Runs in Quantum ESPRESSO 7.5 with PBEsol are used to find the pressure at which the melting point of BaSe (rock salt) comes to 2382.62 K, to within 20.00 K. Melting points come from a machine-learned potential, with a correction to PBEsol. The choice is restricted to 0, 0.5, 1 and 2 GPa.

At 0 GPa, the first calculation gives 2087.55 K.

0.5 GPa comes next and gives 2203.96 K. The opening run, made at the end of the range, came out too low, which left only one direction to search.

The last two runs, joined by a straight line, point to about 1.27 GPa. The run is made at 1 GPa, the nearest setting, and gives 2273.27 K.

A straight line through the last two runs reaches the target at about 1.79 GPa. The nearest available setting, 2 GPa, gives 2391.14 K.

The result is within the tolerance. The search is complete after four runs.

For reference, the runs above in the order they were made.

```
pressure (GPa),melting point (K)
0,2087.55
0.5,2203.96
1,2273.27
2,2391.14
```